Which of these 9 single layers has an ionisation energy of 6.8 eV, within 0.1 eV? I calculated the ionisation energy one candidate at a time with PBEsol in Quantum ESPRESSO. These runs start from structures that LDA had already relaxed.

From earlier calculations, the band gap of each candidate is already known:

| candidate | band gap (eV) |
|---|---|
| GeS | 1.2 |
| Cd2SeS | 0.4 |
| SnO | 3.0 |
| GeSe | 0.8 |
| Pb2SeS | 1.3 |
| PbBr2 | 2.7 |
| PbI2 | 2.5 |
| Pb4I7Br | 2.4 |
| PbIBr | 2.3 |

Past results on single layers point one way. A larger band gap usually comes with a higher ionisation energy, and that helps decide what to try.

First candidate: PbIBr. Its ionisation energy comes out at 6.3 eV. Too low. Going to a larger band gap, I picked PbBr2 (2.7 eV), which gives 6.8 eV. This crystal fits the target of 6.8 eV. The search ends here.